This section describes a search for the biaxial strain in the (001) plane at which the calculated volume per atom of ZnGeN2 (Pna2_1) equals 12.1 Å³ within 0.1 Å³. All runs used MACE-MPA-0 as implemented in MACE. Runs are available at 0, +1.5, +3 and +4.5 % and at no other settings.

A calculation at 0 % gives a value of 11.8 Å³.

The value obtained so far is too low. Since stretching a crystal usually gives it more volume, the next run was made at +1.5 %, which gives 12.1 Å³. This lies within the tolerance, and the search ends here.